For TaN (WC type), we seek the share of Ta replaced by Nb that yields a density of 9.809 g/cm³ to within 0.500 g/cm³, by means of PET-OMAD-S calculations in UPET. The settings considered here are limited to 0, 33.3, 66.7 and 100 %.

The first calculation, at 100 %, gives 8.321 g/cm³. Because the first run, performed at the limiting setting, fell short of the target, the search is confined to one side, and 33.3 % is evaluated next, yielding 12.913 g/cm³. A straight line through the last two runs reaches the target at approximately 78 %. The nearest available setting, 66.7 %, gives 10.613 g/cm³. The search terminates without success. The settings 66.7 % and 100 %, which are neighbours in the available range, bracket 9.809 g/cm³ without either meeting the tolerance. Of these, 66.7 % comes closest, with 10.613 g/cm³, and linear interpolation suggests approximately 78 %.